Among 13 crystals of the CsCl type, we look for one with an elastic constant C44 within 4.00 GPa of 85.15 GPa. Calculations with PET-OMAD-S in UPET are run for one candidate at a time. The volume per atom of the candidates, from earlier calculations, is as follows.

```
candidate  volume per atom (Å³)
RbBr                       33.8
CdAg                       18.1
CsCl                       33.5
GaNi                       11.9
ScNi                       15.2
ScZn                       18.0
AlRh                       13.1
FeSi                       10.2
LaZn                       24.9
AlCu                       12.9
LiHg                       17.2
YZn                        21.8
TlHg                       26.5
```

Earlier results for crystals of the CsCl type show that those with a larger volume per atom mostly have a lower elastic constant C44. This guides the choice. The search starts with CdAg, which gives 53.21 GPa. Too low. A smaller volume per atom should help, so the next candidate is GaNi, with a volume per atom of 11.9 Å³. It gives 83.48 GPa. The search is therefore complete after two runs, and this crystal is the answer.